## Finding the share of Sc replaced by In that gives ScN (rock salt) the wanted mean nearest-neighbour distance

To find the share of Sc replaced by In that brings the mean nearest-neighbour distance of ScN (rock salt) to 2.26 Å, within a tolerance of 0.01 Å, a sequence of LAK calculations was run with VASP. It should be kept in mind that the available settings are limited to 0, 25, 50, 75 and 100 %.

At 75 %, the initial calculation yields 2.33 Å. Being too high, the value calls for a second run to find the direction, and at 50 % this yields 2.30 Å. A linear estimate based on the two latest runs gives roughly 17 %, and the calculation at the closest available setting, 25 %, returns 2.29 Å. Moving in the right direction without yet reaching the target, the search proceeds to 0 %, where the result is 2.27 Å. The result is therefore close enough to the target, and the search concluded after four runs.